For Ti2SiN (R-3m), the task is to locate the biaxial strain in the (11-20) plane that gives a volume per atom of 12.74 Å³, with a tolerance of 0.01 Å³. The runs are done with PET-OMat-S in UPET 0.3.1. It is worth keeping in mind that the runs are limited to a fixed set of settings, namely 0, +0.75, +1.5 and +2.25 %.

A first calculation at 0 % yields 12.65 Å³. Our current result is too low. We know from physics that stretching a crystal usually gives it more volume. This points to +1.5 % as the next setting, and the calculation gives 12.84 Å³.

Drawing a straight line through the last two results, we expect the target near +0.71 %. We run the closest available setting, +0.75 %, and obtain 12.74 Å³. This agrees with the target within the tolerance, which concludes the search.

For reference, the runs described in this section are gathered below, listed in the order in which they were performed.

\begin{tabular}{lr}
\hline
strain (\%) & volume per atom (Å³) \\
\hline
0 & 12.65 \\
1.5 & 12.84 \\
0.75 & 12.74 \\
\hline
\end{tabular}